This section determines the biaxial strain in the (001) plane at which YIr2 (cubic Laves) attains a mean nearest-neighbour distance of 2.762 Å, within 0.002 Å, using PBEsol calculations carried out in VASP. Calculations are available at -1.5, -1, -0.5 and 0 % and at no other settings.

A first calculation is made at −1 % and returns 2.776 Å.
With the current result too high, the next step follows from the fact that stretching a crystal usually moves its atoms apart. That step is −1.5 %, and its value is 2.763 Å.
The search ends here. At −1.5 % the value is 2.763 Å, close enough to 2.762 Å, and two runs were made in all.